The target is a density of 5.02 g/cm³ for Sc3Al2InN6 (C2/m), within 0.01 g/cm³. The setting to vary is the biaxial strain in the (001) plane. Each run uses SevenNet-0 in SevenNet 0.13.0. We can run the calculation at -1.5, 0, +1.5 and +3 % only.

First run: 0 %. Result: 4.93 g/cm³. The value so far is too low. We know that stretching a crystal usually lowers its density. So the next setting is -1.5 %. It gives 5.02 g/cm³. The value lies within the tolerance, so we stop.